Which of 8 crystals of space group Cm that contain sulfur has a band gap of 1.386 eV, to within 0.070 eV? We calculate the band gap for one candidate at a time, using r2SCAN in GPAW.

The mean atomic mass is already known for every candidate and is listed in the table below.

| candidate | mean atomic mass (u) |
|---|---|
| CaMg2CdS4 | 41.17 |
| BaAg2GeSeS3 | 75.11 |
| Cd6SeS5 | 76.14 |
| Zn5SeS4 | 53.41 |
| Cd5SeS4 | 76.93 |
| Hg5SeS4 | 121.02 |
| Cd6Te4SeS | 107.99 |
| Pb7Te3Se3S | 150.16 |

For crystals of space group Cm that contain sulfur, earlier results indicate that mean atomic mass and band gap mostly run against each other. A higher mean atomic mass tends to mean a smaller value of band gap, and we let this steer the search.

The search opens with CaMg2CdS4, whose band gap is 3.029 eV. Since the result is too high, we choose Cd6Te4SeS, whose mean atomic mass of 107.99 u is higher. The calculation gives 0.782 eV. The value lies below the target, so the next candidate should have a lower mean atomic mass. We take Cd5SeS4, with 76.93 u, and obtain 1.337 eV. With this result the search ends, since the crystal matches the target of 1.386 eV.